A volume per atom of 16.607 Å³, within 0.200 Å³, is sought among 12 crystals of space group P3m1 that contain molybdenum. The volume per atom of each candidate is obtained separately from a PET-MAD-S 1.6 calculation in UPET.

The candidates are listed below together with their known mean atomic mass.

| candidate | mean atomic mass (u) |
|---|---|
| Ru2MoCN2 | 56 |
| TiNb2MoN4 | 48 |
| WMoC2 | 76 |
| TaWMoP3 | 92 |
| AgIrRuMo | 124 |
| TaWMoN3 | 84 |
| Nb2WMo3 | 110 |
| TaMoCN | 76 |
| Zr2MoCN2 | 53 |
| Nb5MoP3C3 | 57 |
| TaWMo2N4 | 77 |
| HfMo5CN5 | 62 |

For crystals of space group P3m1 that contain molybdenum, earlier calculations indicate that where the mean atomic mass is higher, the volume per atom is mostly larger as well. This trend steers the search.

First to be calculated is Zr2MoCN2, which comes out at 11.688 Å³.

As the result is too low, the search moves to a higher mean atomic mass and takes Nb2WMo3 (110 u), which comes out at 16.493 Å³.

The value is close enough to the target of 16.607 Å³, so the search ends with this crystal.